Matching a wanted maximum zone-centre phonon frequency without LO shift within a set of crystals of two elements

Among 12 crystals of two elements, we look for one with a maximum zone-centre phonon frequency without LO shift of 1134.10 cm⁻¹, to within 20.00 cm⁻¹. Each candidate is calculated in turn with revPBE+D3, using SIESTA. For each candidate the mean nearest-neighbour distance is known from earlier calculations, and the values are as follows.

\begin{tabular}{lr}
\hline
candidate & mean nearest-neighbour distance (Å) \\
\hline
LaCl3 (P6\_3/m) & 2.95 \\
ZnSe (wurtzite) & 2.47 \\
ZnS (wurtzite) & 2.34 \\
LaI3 (P6\_3/m) & 3.34 \\
ZnO (wurtzite) & 2.00 \\
Cu2O (Pn-3m) & 1.86 \\
HgTe (wurtzite) & 2.83 \\
LaBr3 (P6\_3/m) & 3.14 \\
HgS (wurtzite) & 2.54 \\
BN (wurtzite) & 1.56 \\
CdS (zinc blende) & 2.52 \\
HgSe (wurtzite) & 2.66 \\
\hline
\end{tabular}

In earlier results for crystals of two elements, the mean nearest-neighbour distance and the maximum zone-centre phonon frequency without LO shift mostly move in opposite directions: a larger mean nearest-neighbour distance tends to come with a lower maximum zone-centre phonon frequency without LO shift. This informs which candidate we take. For LaI3, the first candidate, the maximum zone-centre phonon frequency without LO shift is 121.69 cm⁻¹. Since the value is too low, we pick a candidate with a smaller mean nearest-neighbour distance. That is Cu2O, at 1.86 Å, which yields 618.57 cm⁻¹. We are below the target, so we move to a smaller mean nearest-neighbour distance and take BN (1.56 Å). The result is 1125.88 cm⁻¹. So this is the crystal in question, and no further candidates need to be checked.